Which of the crystals of space group R-3m that contain sulfur has the density we are after

To find which of 14 crystals of space group R-3m that contain sulfur reaches a density of 2.810 g/cm³ (within 0.200 g/cm³), I calculated candidates one after the other using PET-MAD-S 1.6 in UPET.

Below is the mean atomic mass of each candidate, which was known beforehand.

```
candidate,mean atomic mass (u)
CsLuS2,93.00
HgPbS2,117.98
LiScS2,29.00
RbScS2,48.64
RbLaS2,72.12
Mg2SeS,39.91
Tl2CS,113.21
InAgS2,71.70
CdPb3S4,107.78
Al2CS,24.51
MgCdS2,50.21
LuAgS2,86.74
Ni3Sn2S2,68.23
RbYS2,59.62
```

Among crystals of space group R-3m that contain sulfur, a higher mean atomic mass has mostly gone with a higher density in earlier results. That steered which candidate I picked next.

CdPb3S4 came first and gave 7.166 g/cm³. That is too high, so the next candidate needed a lower mean atomic mass: RbScS2, with 48.64 u. It gave 3.315 g/cm³. The last two results, joined by a straight line, point to a mean atomic mass of about 40.88 u. Among those left, Mg2SeS is closest with 39.91 u. Its result was 3.475 g/cm³. Contrary to the rule of thumb, Mg2SeS ended up further from the target, so other things besides the mean atomic mass matter too. With the result too high, LiScS2 came next because of its lower mean atomic mass (29.00 u). It gave 2.687 g/cm³. This one fits, and the search ended after four runs.